Finding the right biaxial strain in the (001) plane for a chosen volume per atom in AlPt3 (Cu3Au type)

At which biaxial strain in the (001) plane does the volume per atom of AlPt3 (Cu3Au type) reach 14.561 Å³, within 0.020 Å³? Calculations with PBEsol in GPAW can answer this. Runs were possible at a fixed set of settings only. These were -1.6, -0.8, 0, +0.8 and +1.6 %.

We start at -0.8 %. The result is 14.455 Å³. The current value is too low. Here the physics helps, since stretching a crystal usually gives it more volume. The next setting is therefore +0.8 %. It gives 14.670 Å³. A straight line through the last two runs hits the target at about -0.01 %. The nearest available setting is 0 %. It gives 14.565 Å³. The target is reached, and the search ends after three runs.